One at a time, 10 crystals that contain zinc are calculated with r2SCAN in the unnamed plane-wave code until one shows a transverse speed of sound of 1.75 km/s, within 0.05 km/s. Listed below is the mean atomic mass of every candidate, which is known in advance.

| candidate | structure | mean atomic mass (u) |
|---|---|---|
| ZnCdO2 | Cmmm | 52 |
| ZnCdSn2O4 | P4/mmm | 60 |
| ZnAg2SnS4 | I-4 | 66 |
| ZnBe3Se4 | P-43m | 51 |
| Mg2ZnCdO4 | P3m1 | 36 |
| NaScZn4As4 | P2/m | 63 |
| Zn2Hg2SeS3 | P3m1 | 88 |
| ZnCdSb4 | F222 | 111 |
| ZnCr2O4 | I4_1/amd | 33 |
| MgZnSe2 | P3m1 | 62 |

For crystals that contain zinc, earlier results indicate that the transverse speed of sound is mostly lower where the mean atomic mass is higher. The search uses this as a guide.

First comes ZnCr2O4, with a transverse speed of sound of 3.79 km/s. Since the result is too high, the next candidate has a higher mean atomic mass. This is ZnCdSb4, at 111 u, and it gives 1.76 km/s. The crystal thus meets the target within the tolerance, and the search ended.